Which of 9 crystals of space group R3m has a maximum zone-centre phonon frequency without LO shift of 251 cm⁻¹, within 10 cm⁻¹? We calculate the maximum zone-centre phonon frequency without LO shift for one candidate at a time, with MACE-MPA-0 in MACE 0.3.16.

For all candidates the mean atomic mass is known in advance. Here it is:

| candidate | mean atomic mass (u) |
|---|---|
| Mg2ZnBeTe4 | 79 |
| NbWSiC | 79 |
| InBAsP | 58 |
| GeSnTeSe | 99 |
| TiCrC | 37 |
| CoNiSi2P2 | 39 |
| TaNbMnMo3 | 103 |
| MgCdSe2 | 74 |
| LuYBiP | 126 |

For crystals of space group R3m, earlier results link the two properties: when the mean atomic mass is higher, the maximum zone-centre phonon frequency without LO shift is mostly lower. We choose candidates with this in mind. We start with InBAsP. The result is 532 cm⁻¹. This is too high. So we pick a crystal with a higher mean atomic mass: LuYBiP, with 126 u. It gives 254 cm⁻¹. This is the crystal we are looking for, so the search ends.